# Screening crystals that contain iron for a target mean nearest-neighbour distance

Goal: among 15 crystals that contain iron, find one with a mean nearest-neighbour distance of 2.1460 Å within 0.0300 Å. Each candidate is calculated in turn with CHGNet 0.3.0 using the chgnet package.

Already known for every candidate is its mean atomic mass, given here.

| candidate | structure | mean atomic mass (u) |
|---|---|---|
| MnFe3Ni4 | P2/m | 57 |
| NaFeO2 | R-3m | 28 |
| NaHf2FeO6 | Amm2 | 53 |
| NbFeO4 | P2/c | 35 |
| RbFeCl3 | P6_3/mmc | 50 |
| TiFeO3 | R3c | 30 |
| FeNi | P4/mmm | 57 |
| Fe7Pd | Cmmm | 62 |
| HfFe2 | P6_3/mmc | 97 |
| Ca2Fe2BrClO4 | Cm | 37 |
| NbFeSe2O2 | Cmmm | 56 |
| FeCo | CsCl type | 57 |
| Sr3FeWO7 | I4mm | 51 |
| FeCoB2 | Pmn2_1 | 34 |
| FePb | P2_13 | 132 |

The choice is guided by earlier results for crystals that contain iron: where the mean atomic mass is higher, the mean nearest-neighbour distance is mostly larger too.

A first calculation, for RbFeCl3, returns 2.6273 Å. That is too high, so a crystal with a lower mean atomic mass is next: NaFeO2, whose mean atomic mass is 28 u. It gives 2.1582 Å. The search ends here, after two runs: this crystal meets the target, 2.1460 Å.